Our search covers 11 crystals of space group R3m that contain phosphorus. The target is a maximum zone-centre phonon frequency without LO shift of 295.5 cm⁻¹ with a tolerance of 9.0 cm⁻¹. Each step is one calculation with MACE-MPA-0 in MACE. We start from values found in earlier calculations. The following table gives the mean nearest-neighbour distance for each candidate.

| candidate | mean nearest-neighbour distance (Å) |
|---|---|
| Al4Sb2AsP | 2.5054 |
| AlIn4As3P2 | 2.5629 |
| Y2Pt2SbP | 2.7355 |
| Al7Sb3P4 | 2.4526 |
| AlIn3SbP3 | 2.5116 |
| V2MnCoP2 | 2.3191 |
| Cu4SiP10 | 2.2327 |
| CoNiSi2P2 | 2.3199 |
| Al4AsP2N | 2.2191 |
| In2AsP | 2.6141 |
| NbVPC | 2.2064 |

Earlier results for crystals of space group R3m that contain phosphorus show that those with a larger mean nearest-neighbour distance mostly have a lower maximum zone-centre phonon frequency without LO shift. We use this to guide the choice. We start the search with Y2Pt2SbP and obtain 217.6 cm⁻¹. The result falls short of the target. So we look for a smaller mean nearest-neighbour distance and take AlIn4As3P2, with 2.5629 Å. Its result is 398.4 cm⁻¹. The last two results define a straight line. It reaches the target at a mean nearest-neighbour distance of roughly 2.6611 Å, so we take In2AsP, with 2.6141 Å. The result is 290.2 cm⁻¹. That is close enough to 295.5 cm⁻¹, and the search ends with this crystal.